A target effective hole mass among crystals of three elements

Target: an effective hole mass of 2.01 mₑ, with a tolerance of 0.07 mₑ, from a pool of 9 crystals of three elements. We calculate candidates one by one with PBE in GPAW. Before these calculations, the structures had been relaxed with LDA.

Earlier calculations provide the band gap for every candidate, listed in the following table.

| candidate | structure | band gap (eV) |
|---|---|---|
| In4AsP3 | Amm2 | 0.547 |
| Mg3ZnO4 | P3m1 | 2.190 |
| MgGeO3 | R-3 | 4.296 |
| HfGeO4 | Cmmm | 1.783 |
| AlGa2N3 | P3m1 | 2.606 |
| Tl2TeCl6 | Fm-3m | 2.217 |
| Al3InO6 | R3 | 3.939 |
| K3NaGa6 | I4mm | 0.485 |
| Zn4SeS3 | P3m1 | 1.831 |

Among crystals of three elements, a larger band gap has mostly gone with a larger effective hole mass in earlier results. That guides which candidate we try. We start with HfGeO4: 1.67 mₑ. Too low. We move to a larger band gap and take Zn4SeS3, with 1.831 eV, which gives 0.39 mₑ. Zn4SeS3 broke the pattern and moved away from the target. Band gap is only a guide, and we continue the search. Since that is too low, we choose AlGa2N3, with a larger band gap of 2.606 eV, and obtain 0.49 mₑ. Below the target, so a larger band gap is next: Al3InO6 with 3.939 eV. Result: 2.04 mₑ. The search stops with this crystal, since it is the one we were looking for.